What thickness of a film with (001) faces brings MgPb (C2/m) to the wanted mean nearest-neighbour distance

At which thickness of a film with (001) faces does the mean nearest-neighbour distance of MgPb (C2/m) reach 3.212 Å, within 0.003 Å? Calculations with EAM in LAMMPS answer this. Runs are possible at 5.4, 10.7, 16.1 and 21.4 Å and at no other setting.

Starting at 5.4 Å, we obtain 3.049 Å. Next comes 10.7 Å, which gives 3.192 Å. It is chosen because the first run, made at the extreme setting, gave a value that was too low, so only settings on the opposite side are left to try. Since the last step helped but fell short, the next run goes further, to 16.1 Å, and gives 3.214 Å. The result at 16.1 Å, 3.214 Å, lies close enough to 3.212 Å. The search ends here.